## Search among crystals of space group P4/nmm for a target basal-plane product of resistivity and mean free path

The basal-plane product of resistivity and mean free path was to come to 12.847 ×10⁻¹⁶ Ω m², within 0.400 ×10⁻¹⁶ Ω m², for one of 12 crystals of space group P4/nmm. The candidates were calculated singly with PBEsol in VASP.

Earlier calculations had already given the volume per atom of every candidate. These values are listed below.

```
candidate  volume per atom (Å³)
InNiPd                   15.638
NbGeSb                   18.662
TiCuW                    14.335
YTiSn                    23.258
TaNi                     14.071
TaMo                     16.381
ZrCu                     16.873
TiTaN                    12.437
AgAu                     16.787
TiWN                     11.726
NiPd                     12.559
TiCd                     18.186
```

For crystals of space group P4/nmm, a larger volume per atom had mostly gone with a larger basal-plane product of resistivity and mean free path in earlier results, and this was used to decide which candidate to try.

The calculation for TaMo, taken first, gave 6.827 ×10⁻¹⁶ Ω m². Being too low, the result pointed to a larger volume per atom. NbGeSb (18.662 Å³) was calculated next and gave 39.192 ×10⁻¹⁶ Ω m². By a straight line through the last two points, the target lay at a volume per atom of about 16.805 Å³. Among the remaining candidates AgAu was nearest (16.787 Å³) and gave 8.281 ×10⁻¹⁶ Ω m². From the last two results, a linear estimate placed the target near a volume per atom of 17.064 Å³. The candidate closest to this, ZrCu with 16.873 Å³, gave 9.412 ×10⁻¹⁶ Ω m². The value was below the target. A larger volume per atom was needed, and TiCd, at 18.186 Å³, gave 12.585 ×10⁻¹⁶ Ω m². TiCd met the target of 12.847 ×10⁻¹⁶ Ω m² with 12.585 ×10⁻¹⁶ Ω m², after five runs.